A crystal with a minimum direct gap of 2.36 eV, within a tolerance of 0.07 eV, is sought among 13 crystals of space group Pmm2. Calculations are performed one crystal at a time, with LDA in SIESTA 5.4.2. The following values of mean nearest-neighbour distance were taken from earlier calculations on the candidates.

```
candidate  mean nearest-neighbour distance (Å)
In2BrClO2                               2.2906
ZnSn3O4                                 2.1016
BaCaZr2O6                               2.1432
Mg3AsP                                  2.6048
MgZnTeSe                                2.5486
ScTaSn2O6                               2.0024
MgCdTeSe                                2.6464
TaNbO5                                  1.8902
MgHgTeSe                                2.6531
Al3Ga3P5N                               2.2694
AlInAsP                                 2.4389
MgZn3S4                                 2.3268
ScNbBr2N2                               2.2392
```

Among crystals of space group Pmm2, a larger mean nearest-neighbour distance has mostly been found together with a smaller minimum direct gap in earlier results, and the search is guided accordingly.

1. The search begins with AlInAsP, giving 1.14 eV.
2. Being below the target, the result points to a smaller mean nearest-neighbour distance. For ScTaSn2O6 (mean nearest-neighbour distance 2.0024 Å), the calculation gave 2.03 eV.
3. To bring the value up, the next pick had a smaller mean nearest-neighbour distance. It was TaNbO5, whose mean nearest-neighbour distance was 1.8902 Å, and the result was 2.34 eV.

This crystal reproduces 2.36 eV within the tolerance and is therefore the one that was looked for.